Reaching a target volume per atom in YN (rock salt) by adjusting the strain along [001] under uniaxial stress

For YN (rock salt), the aim is a volume per atom of 14.185 Å³, within 0.009 Å³. The strain along [001] under uniaxial stress is varied, and each setting is calculated with LDA in SIESTA. Calculations are available only at -0.75, 0, +0.75 and +1.5 %.

The first setting tried is 0 %. It gives 14.058 Å³. The value so far is too low. It is known that stretching a crystal usually gives it more volume. The next run therefore uses +0.75 %, which gives 14.124 Å³. A straight line through the last two runs reaches the target at about +1.44 %. The nearest available setting is +1.5 %, which gives 14.187 Å³. This meets the target of 14.185 Å³ within the tolerance. Three runs were needed in total.